This search looks for the share of Pb replaced by Sn at which the formation energy of CaPb3 (Cu3Au type) comes to −0.4229 eV/atom, to within 0.0050 eV/atom. PBEsol calculations, run in VASP. The available settings are 0, 33.3, 66.7 and 100 %, and no others can be run.

First run at 100 % gives −0.4658 eV/atom. Too low on the first run, which already used an extreme setting. The search can only continue on the opposite side. 66.7 % gives −0.4257 eV/atom. This is within tolerance of the target, so the search ends.